# The volume per atom of FeNi (P4/mmm) as a function of biaxial strain in the (001) plane

The study seeks the biaxial strain in the (001) plane at which FeNi (P4/mmm) has a volume per atom of 10.25 Å³, within 0.02 Å³. We run LDA in Quantum ESPRESSO 7.5 to find it. Runs are available at -1, 0, +1 and +2 % and at no other setting.

We start at 0 % and obtain 10.36 Å³. With the value too high, the study turns to the side that the physics favours, because stretching a crystal usually gives it more volume. It runs -1 % and obtains 10.26 Å³. With this the search reaches 10.25 Å³ within the tolerance and stops.